**Biaxial strain in the (0001) plane needed to reach a target in-plane stress in PbI2 (CdI2 type)**

The task is to find the biaxial strain in the (0001) plane at which PbI2 (CdI2 type) has an in-plane stress of 0.750 GPa, to within 0.080 GPa. The calculations use rev-vdW-DF2 in VASP 6.6.1. For this question, results exist at -3, -1.5, +1.5 and +3 % only.

Run one is made at -3 %. It gives -0.873 GPa.

The value so far is too low. Since more stretching needs more tensile stress, the next setting to try is +1.5 %, which gives 0.363 GPa.

A linear estimate from the last two results puts the target near +2.9 %. We run the closest available setting, +3 %, and obtain 0.702 GPa.

This is close enough to 0.750 GPa to stop, after three runs in total.